**Finding the strain along [001] under uniaxial stress that gives Zn2GaCuS4 (I-42m) a chosen uniaxial stress**

Our question: at what strain along [001] under uniaxial stress does the uniaxial stress of Zn2GaCuS4 (I-42m) reach 0.990 GPa, within 0.090 GPa? We answer it with PBEsol calculations in VASP. Keep in mind that we cannot pick any setting we like. Runs exist for -1.5, -0.75, +0.75 and +1.5 % and nothing else.

Our starting point is -0.75 %. There the value is -0.457 GPa. Physics tells us that more stretching needs more tensile stress. The value is too low, so we step to +1.5 %. The result is 0.944 GPa. That meets the tolerance. No further runs are needed.